The question is which of 9 crystals of space group I-4 has a band gap within 0.09 eV of 1.98 eV. HSE06 calculations in VASP 6.6.1 are done for one candidate at a time. The geometries were taken from earlier relaxations with PBEsol. For all candidates the mean atomic mass is known in advance. The values are:

\begin{tabular}{lr}
\hline
candidate & mean atomic mass (u) \\
\hline
GaAg2BSe4 & 76.5 \\
Al4GaAs5 & 55.2 \\
ZnCu2GeSe4 & 72.6 \\
ZrHfTiSiO8 & 39.5 \\
MgGa2Te4 & 96.3 \\
Li2AlInSe4 & 58.9 \\
Al2CuAgTe4 & 92.0 \\
GaInAg2Te4 & 113.8 \\
CuAuRe2O8 & 63.4 \\
\hline
\end{tabular}

Among crystals of space group I-4, a higher mean atomic mass has mostly gone together with a smaller band gap in earlier results, and the choice was made accordingly.

The first calculation is for GaInAg2Te4 and gives 1.04 eV. The value is below the target, and Al2CuAgTe4, with a lower mean atomic mass of 92.0 u, is tried next. It gives 2.08 eV. From the last two results, a linear estimate gives roughly 94.1 u for the mean atomic mass. The candidate left that comes nearest is MgGa2Te4 (96.3 u). It gives 2.06 eV. The result matches the target of 1.98 eV, so this is the crystal sought. The search took three runs.